This report follows a search among 11 crystals that contain zirconium. The target is a Fermi velocity of 2.44 ×10⁵ m/s within 0.10 ×10⁵ m/s, and we calculate each candidate with r2SCAN in GPAW.

The following table collects the volume per atom of the candidates from earlier calculations.

| candidate | structure | volume per atom (Å³) |
|---|---|---|
| ZrS | zinc blende | 23.465 |
| ZrTi2 | P-6m2 | 18.887 |
| ZrGa3 | I4/mmm | 17.157 |
| ZrHfCN | P3m1 | 12.337 |
| ZrNi | Cmcm | 16.523 |
| ZrInCu2 | Heusler | 16.271 |
| ZrPt | CsCl type | 18.661 |
| Zr2Ag | I4/mmm | 21.258 |
| ZrTiN2 | R-3m | 10.791 |
| Zr2Cd | I4/mmm | 22.144 |
| ZrNbC2 | P4/mmm | 12.057 |

For crystals that contain zirconium, earlier results show that the Fermi velocity mostly falls as the volume per atom rises, with a larger volume per atom giving a lower Fermi velocity. This steers the search.

Our first calculation, for ZrHfCN, yields a Fermi velocity of 5.55 ×10⁵ m/s.

The last value lies above the target, so the next candidate needs a larger volume per atom. We choose ZrTi2 (18.887 Å³), which gives 2.40 ×10⁵ m/s.

The search ends with ZrTi2, which gives 2.40 ×10⁵ m/s and meets the target.